Looking through films with (110) faces for the target minimum direct gap

Which of 8 films with (110) faces reaches a minimum direct gap of 1.24 eV, within 0.09 eV? We compute candidates one by one using PBEsol in the unnamed plane-wave code.

For each candidate, the mean nearest-neighbour distance is already known from earlier calculations. The table collects these values.

```
candidate,crystal structure,film,mean nearest-neighbour distance (Å)
CdS(110),zinc blende,10.3 Å,2.479
HgTe(110),zinc blende,11.6 Å,2.775
Mg2V2O7(110),C2/m,5.0 Å,1.762
Sr2SnO4(110),Cmce,5.2 Å,2.119
Mg2C(110),antifluorite,11.5 Å,2.292
HfO2(110),P2_1/c,3.6 Å,1.977
AlN(110),zinc blende,18.6 Å,1.871
MgZn4O5(110),I4/mmm,4.3 Å,2.108
```

Within films with (110) faces, earlier results show that a larger mean nearest-neighbour distance mostly means a smaller minimum direct gap. The search relies on this rule for these crystals only. Starting candidate AlN(110). Result: 2.81 eV. The result lies above the target. Next is Mg2C(110), whose mean nearest-neighbour distance is larger (2.292 Å), and it yields 0.52 eV. We fit a straight line to the last two results and find a mean nearest-neighbour distance of about 2.160 Å. Among the rest, Sr2SnO4(110) (2.119 Å) is nearest. It gives 2.30 eV. The search ends with no match after three runs. Judging by the results and the guiding rule, the wanted mean nearest-neighbour distance lies between 2.119 Å and 2.292 Å, but the untried candidates offer nothing there. The best result remains 0.52 eV for Mg2C(110).